**Picking out a crystal of wanted Fermi velocity from crystals that contain nickel**

Which of 11 crystals that contain nickel has a Fermi velocity of 3.56 ×10⁵ m/s, within 0.10 ×10⁵ m/s? We calculate the Fermi velocity one candidate at a time with WC in Quantum ESPRESSO.

From earlier calculations, the volume per atom of every candidate is already known:

```
candidate          volume per atom (Å³)
NiCu2Ag (P-3m1)                   12.58
Ni2Pt (CdI2 type)                 12.35
Ni2AgSn (Heusler)                 14.22
NiRu (P4/mmm)                     11.99
NiGe (CsCl type)                  12.63
MnNi2Sn (Heusler)                 13.38
CoNi2 (CdI2 type)                 10.43
YNiC2 (Amm2)                      11.88
CoNiPdRu (Pmmm)                   12.46
CoNi (P4/mmm)                     10.44
NiSi2 (fluorite)                  13.14
```

Guiding the search is a trend seen earlier in crystals that contain nickel, whose members with a larger volume per atom mostly show a higher Fermi velocity. We start with NiCu2Ag, which gives 5.36 ×10⁵ m/s. The value lies above the target. Next is YNiC2, whose volume per atom of 11.88 Å³ is smaller, and it gives 3.54 ×10⁵ m/s. This crystal is the one sought, so the search ends after two runs.